This search looks for a formation energy of −0.44 eV/atom, within 0.03 eV/atom, among 10 crystals that contain aluminium. Each candidate is calculated in turn with PET-MAD-S 1.6 in UPET. The following table gives the known mean atomic mass for all candidates.

| candidate | mean atomic mass (u) |
|---|---|
| AlGaAsN (P3m1) | 46.4 |
| Al3GaPN3 (P1) | 28.0 |
| AlB5N6 (P31m) | 13.8 |
| Al5InSbAs3P2 (Cm) | 54.9 |
| AlGaIn4As6 (C222) | 83.8 |
| Li2AlInSe4 (I-4) | 58.9 |
| AlGaAg2Te4 (I-4) | 102.9 |
| Sc3Al2GaN6 (Amm2) | 28.5 |
| Al4SbAsP2 (R3m) | 45.8 |
| Al5Ga3P4N4 (P1) | 32.8 |

Earlier results for crystals that contain aluminium show that a higher mean atomic mass mostly goes with a higher formation energy. This trend guides the choice of candidates.

The search begins with Li2AlInSe4. Its formation energy is −1.16 eV/atom. The result is too low. We therefore pick a crystal with a higher mean atomic mass: AlGaAg2Te4, at 102.9 u. It gives −0.40 eV/atom. The value lies above the target, so we move to a lower mean atomic mass. AlGaIn4As6 has 83.8 u and gives −0.41 eV/atom. With this result inside the tolerance, the search identifies this crystal and stops.